We look for the biaxial strain in the (001) plane that brings the mean nearest-neighbour distance of Al2Pt (antifluorite) to 2.612 Å, allowing a tolerance of 0.001 Å. The calculations use RPBE in SIESTA. Since calculations could be done at -1, 0, +1 and +2 % only, the question must be answered among these values.

We begin at 0 % and obtain 2.598 Å. With the value too low, the relevant fact is that stretching a crystal usually moves its atoms apart. Accordingly the next run uses +2 %, giving 2.613 Å. We have thus reached 2.612 Å within the tolerance, and the search finishes here.